Screening crystals of two elements for a target longitudinal speed of sound

Which of these 13 crystals of two elements has a longitudinal speed of sound of 12.14 km/s, within 0.10 km/s? The longitudinal speed of sound is calculated with PET-OMat-S in UPET, one candidate at a time.

Earlier calculations give the mean nearest-neighbour distance of each candidate, listed below.

| candidate | structure | mean nearest-neighbour distance (Å) |
|---|---|---|
| ZrZn3 | Cu3Au type | 2.8786 |
| Co3Ru | Cu3Au type | 2.5354 |
| Co3Cu | P-6m2 | 2.4584 |
| HfZn | CsCl type | 2.8588 |
| AlPd | CsCl type | 2.6642 |
| Al7Co | P2/m | 2.6636 |
| Al2Cu | antifluorite | 2.4993 |
| MgAu3 | Cu3Au type | 2.9296 |
| SiC | rock salt | 2.0300 |
| CuIr | P4/mmm | 2.6555 |
| Ni2Sn | P6_3/mmc | 2.5290 |
| Pt3W4 | I4mm | 2.7470 |
| Tl4C3 | R-3m | 2.3478 |

Since earlier results for crystals of two elements show a larger mean nearest-neighbour distance mostly going with a lower longitudinal speed of sound, the search follows that pattern when choosing candidates.

The search begins with HfZn, at 3.89 km/s. Too low. We move to a smaller mean nearest-neighbour distance and try SiC (2.0300 Å), which gives 12.18 km/s. That fits, so the search stops with this crystal.